The question for this part of the work was which of 8 indium-doped crystals reaches a maximum gap near the Fermi level of 1.02 eV, within 0.09 eV. We answered it with PBE calculations in VASP 6.6.1, one candidate after another.

For each of the candidates, the distance to the site's neighbours is available from previous calculations, as shown below.

```
candidate  crystal structure                                                              defect  mean distance to neighbours (Å)
Y2Hf2O7                Fd-3m                                          In-doped, cell of 44 atoms                            2.160
MgZnO2                  R-3m  In-doped, +1% biaxial strain in the (0001) plane, cell of 28 atoms                            2.229
Al2GaP3                   Cm                                          In-doped, cell of 24 atoms                            2.529
CdSO4                 Pmn2_1                                          In-doped, cell of 24 atoms                            2.455
Zn2SeS                 P-4m2                                          In-doped, cell of 32 atoms                            2.625
ZnGa2Se4                 I-4   In-doped, +3% biaxial strain in the (001) plane, cell of 35 atoms                            2.726
HfGeO4                I4_1/a                                          In-doped, cell of 24 atoms                            2.052
ZrSn2S6                    –                                   In-doped, sheet, cell of 27 atoms                            2.670
```

Since earlier work on indium-doped crystals found that a larger distance to the site's neighbours usually accompanies a smaller maximum gap near the Fermi level, the candidates were chosen with this in mind.

A first calculation, for In-doped Al2GaP3, yielded a maximum gap near the Fermi level of 1.60 eV. With the value above the target, we moved to In-doped ZrSn2S6, whose distance to the site's neighbours of 2.670 Å is larger, and found 1.01 eV. The search therefore stopped with this crystal as the one being looked for.